The task: find, among 14 point defects in crystals that contain calcium, one with a change in volume per atom of -2.31 %, to within 0.40 %. Each candidate is calculated separately with PBE in CP2K 2026.2.

We already know the distance to the site's neighbours of every candidate from earlier calculations. Here they are.

| candidate | crystal structure | defect | mean distance to neighbours (Å) |
|---|---|---|---|
| Ca4Te3Se | Pm-3m | Pb-doped, cell of 32 atoms | 3.21 |
| CaPd2Ge2 | I4/mmm | 10% Ga | 2.55 |
| CaF2 | I4/mmm | Lu-doped, +1% biaxial strain in the (001) plane, cell of 24 atoms | 2.29 |
| Sr2CaO3 | P-3m1 | 8.33% N, −2.4% biaxial strain in the (0001) plane | 2.54 |
| Ca4P2O | Fmmm | N-doped, +1.5% biaxial strain in the (110) plane, cell of 35 atoms | 2.26 |
| Ca2LiMg | Heusler | Cu-doped, cell of 32 atoms | 3.29 |
| CaFe2As2 | I4/mmm | 25% Ru | 2.41 |
| CaCuP | P6_3/mmc | 25% Cd | 2.54 |
| SrCaTi2O6 | I-42m | 16.7% Cl | 2.57 |
| SrCaSn | Pnma | 12.5% Y | 3.71 |
| CaTl | CsCl type | 12.5% Hf | 3.21 |
| CaCdPCl | Pmm2 | 25% S | 2.63 |
| CaZnCd | Ima2 | 25% Au | 3.10 |
| SrCaH4 | P4/mmm | 6.25% O | 2.69 |

In point defects in crystals that contain calcium, distance to the site's neighbours and change in volume per atom mostly move in opposite directions: a larger distance to the site's neighbours goes with a smaller change in volume per atom. Earlier results show this, and we use it here.

First candidate: CaPd2Ge2 with 10% Ga. Result: -0.03 %.

Since the result is too high, we choose a crystal with a larger distance to the site's neighbours. This is SrCaH4 with 6.25% O, at 2.69 Å. Its result is -0.01 %.

SrCaH4 with 6.25% O breaks the rule of thumb. Its result moved away from the target. Clearly distance to the site's neighbours is not the only factor. We go on. Since the result is too high, we choose a crystal with a larger distance to the site's neighbours. This is CaZnCd with 25% Au, at 3.10 Å. Its result is -2.47 %.

This crystal meets the target of -2.31 %. The search ends after three runs.